Target: a maximum gap near the Fermi level of 1.395 eV, within 0.070 eV. Candidates: 10 aluminium-doped crystals. Method: PBEsol in the unnamed plane-wave code, one calculation at a time.

The table lists the distance to the site's neighbours of each candidate. The values come from earlier calculations.

| candidate | crystal structure | defect | mean distance to neighbours (Å) |
|---|---|---|---|
| ScN | zinc blende | Al-doped, cell of 32 atoms | 1.95 |
| Si5GeN8 | I-4 | Al-doped, cell of 56 atoms | 1.88 |
| PtN2 | Pa-3 | Al-doped, cell of 48 atoms | 2.05 |
| Ca4GeN4 | P2_1/c | Al-doped, cell of 36 atoms | 1.92 |
| ZnCd3SeS3 | Ima2 | Al-doped, cell of 32 atoms | 2.33 |
| SrCaZn4P4 | C2/m | Al-doped, cell of 30 atoms | 2.39 |
| BeCdGe2As4 | I-4 | Al-doped, cell of 40 atoms | 2.47 |
| SiGe4SnN8 | I-4 | Al-doped, cell of 28 atoms | 1.87 |
| ZnGa2O4 | spinel | Al-doped, cell of 28 atoms | 1.84 |
| MnH4Cl2O2 | C2/m | Al-doped, cell of 36 atoms | 1.89 |

In aluminium-doped crystals, the maximum gap near the Fermi level is mostly smaller where the distance to the site's neighbours is larger. Earlier results show this, and we use it to choose.

The first candidate is Al-doped ScN. Its maximum gap near the Fermi level comes out at 2.258 eV. Too high. Next comes a crystal with a larger distance to the site's neighbours, Al-doped ZnCd3SeS3 (2.33 Å). Result: 0.890 eV. The value falls short. The choice moves to a smaller distance to the site's neighbours: Al-doped PtN2, at 2.05 Å. It gives 1.454 eV. The tolerance is met, so this is the crystal we wanted.